Selecting a crystal from the crystals of space group P-4m2 by its minimum optical phonon frequency

The aim was to identify, among 15 crystals of space group P-4m2, a crystal whose minimum optical phonon frequency is 29.88 cm⁻¹ to within 5.00 cm⁻¹, with each candidate calculated in turn by MACE-MPA-0 in MACE 0.3.16.

Table entries below give the bulk modulus of each candidate as known from earlier calculations.

```json
[
  {"candidate": "Zr2InBiTe2", "bulk modulus (GPa)": 83.8},
  {"candidate": "CeIn3Hg2Rh", "bulk modulus (GPa)": 58.6},
  {"candidate": "V3Mn3Ga2N2", "bulk modulus (GPa)": 145.4},
  {"candidate": "Al3CuP2Te2", "bulk modulus (GPa)": 66.7},
  {"candidate": "Zn3CdTe2O2", "bulk modulus (GPa)": 68.4},
  {"candidate": "Nb2Co2SiGe", "bulk modulus (GPa)": 196.8},
  {"candidate": "In2Ni2SnSb", "bulk modulus (GPa)": 70.7},
  {"candidate": "WSiC2", "bulk modulus (GPa)": 198.6},
  {"candidate": "TaNb2Co8Mo", "bulk modulus (GPa)": 231.4},
  {"candidate": "Fe3Cu3Sb2", "bulk modulus (GPa)": 113.0},
  {"candidate": "Nb2Al3Co3", "bulk modulus (GPa)": 149.8},
  {"candidate": "AlIn2TlSb4", "bulk modulus (GPa)": 41.7},
  {"candidate": "NbFeCo3Cu3", "bulk modulus (GPa)": 175.0},
  {"candidate": "TiSi3C4", "bulk modulus (GPa)": 181.1},
  {"candidate": "Ga3CuP2Se2", "bulk modulus (GPa)": 67.9}
]
```

The choice among the candidates is guided by earlier results for crystals of space group P-4m2, in which a higher bulk modulus mostly came with a higher minimum optical phonon frequency. The search starts with Al3CuP2Te2, which yields a minimum optical phonon frequency of 48.64 cm⁻¹. The value lies above the target, and the next candidate, AlIn2TlSb4, has a lower bulk modulus of 41.7 GPa. It yields 31.41 cm⁻¹. This crystal is therefore the one that was looked for, and the search ends after two runs.